**A target band gap among crystals that contain gallium**

Among 14 crystals that contain gallium, one with a band gap within 0.10 eV of 0.49 eV is sought. Calculations with PBE in Quantum ESPRESSO 7.5 are run for one candidate at a time. All structures were first relaxed with PBEsol, and these relaxed structures were used here. Below, each candidate is shown with its mean atomic mass, which is available in advance.

```
candidate     structure  mean atomic mass (u)
LuGa2InO6            R3                  52.5
GaIn2N3            P3m1                  56.9
ScGa2InS6            R3                  49.2
Al2GaInSe6        P-3m1                  71.2
Ga2In4Sb3As3       Amm2                  99.1
La2AlGaO6        P4/mbm                  47.1
GaInP2              R3m                  61.6
Ga2AsN             P3m1                  57.1
GaInC3N6            R3c                  27.7
GaTlTeSe           Fmmm                 120.2
Sc4ZnGa2Ru         R-3m                  60.7
YAl2Ga2InP6          Cm                  48.6
GaP            wurtzite                  50.3
Ga3AlN4            P3m1                  36.5
```

Within crystals that contain gallium, earlier results point to a smaller band gap for those with a higher mean atomic mass, in most cases. This serves as a guide in the search.

For GaIn2N3, the first candidate, the result is 0.00 eV.

That is too low, so a crystal with a lower mean atomic mass comes next: La2AlGaO6, with 47.1 u. It gives 3.58 eV.

With the result too high, LuGa2InO6 follows, having a higher mean atomic mass of 52.5 u. It gives 2.65 eV.

The search closes here with no crystal found, after three runs. Expected range for mean atomic mass, from the results and the search rule: 52.5 u to 56.9 u. No candidate that is still untried lies within it. Closest result: 0.00 eV, for GaIn2N3.